The question is at which share of S replaced by Se the lattice parameter c of YTaS6 (Pm) reaches 9.10 Å, within 0.02 Å. I answer it with PBE+D3(BJ) calculations in VASP 6.6.1. I can run the calculations at 0, 33.3, 50, 83.3 and 100 % and at no other settings.

At 100 %, the first run comes out at 9.57 Å. The first run was made at an extreme of the available settings, and the value obtained was too high. Only the settings on one side therefore remain, and 83.3 % is taken next. It gives 9.53 Å.

The value moves toward the target without reaching it, so I go on to 33.3 % and get 9.32 Å. That is the right direction, but not yet far enough. At 0 %, further on, I get 9.11 Å. This lies within the tolerance, so I stop the search.